Goal: the strain along [001] under uniaxial stress where GeB12C2 (Cm)'s band gap comes to 2.211 eV, within 0.030 eV. Calculations are done with PBEsol in GPAW 26.7.0. The available settings are -2.4, -1.2, 0, +1.2 and +2.4 %, and no others.

Start at -2.4 %. The result is 2.475 eV. The first value was too high, and it came from an end setting. Only one direction is open. The next run uses -1.2 % and gives 2.374 eV. Draw a straight line through the last two results. It meets the target near +0.7 %. So the next run is at +1.2 %, which gives 2.036 eV. A linear estimate from the last two runs gives about 0.0 %. The closest setting we can use is 0 %. The result is 2.202 eV. The result is close enough to 2.211 eV. The search ends after four runs.

All runs described above are listed here in order.

<table>
<tr><th>strain (%)</th><th>band gap (eV)</th></tr>
<tr><td>-2.4</td><td>2.475</td></tr>
<tr><td>-1.2</td><td>2.374</td></tr>
<tr><td>1.2</td><td>2.036</td></tr>
<tr><td>0</td><td>2.202</td></tr>
</table>